Using LAMMPS with rigid-ion Morse, we searched for the biaxial strain in the (001) plane that brought the volume per atom of BaSrZr2O6 (P4/mmm) to 14.83 Å³, within a tolerance of 0.04 Å³. Only the settings 0, +1, +2 and +3 % were available for the calculations.

The starting point was +3 %, with a result of 15.30 Å³. The result was too high, so the next setting was taken on the side indicated by the relation that stretching a crystal usually gives it more volume. +2 % was then calculated, giving 15.05 Å³. A linear estimate based on the last two runs gave about +1.1 %, and the next calculation was made at the nearest setting, +1 %. It gave 14.81 Å³. This met the target of 14.83 Å³ within the tolerance, completing the search after three runs.